**The pressure required for a given volume per atom of H4CN2O (P-42_1m)**

The volume per atom of H4CN2O (P-42_1m) depends on the pressure. The setting at which it reaches 7.50 Å³, within 0.06 Å³, is located here by calculations with r2SCAN+rVV10 in VASP 6.6.1. Only the settings 0, 2, 4 and 6 GPa are accessible to calculation.

The search begins at 0 GPa, where the value obtained is 8.53 Å³. The next run uses 2 GPa and gives 7.92 Å³. This setting was chosen because the value so far was too high, and pressure lowers the volume per atom. On a linear estimate from the preceding two runs, the target should be met near 3.4 GPa. The next run is at 4 GPa, the nearest setting available, and gives 7.53 Å³. It agrees with the target of 7.50 Å³ within the tolerance, which concludes the search.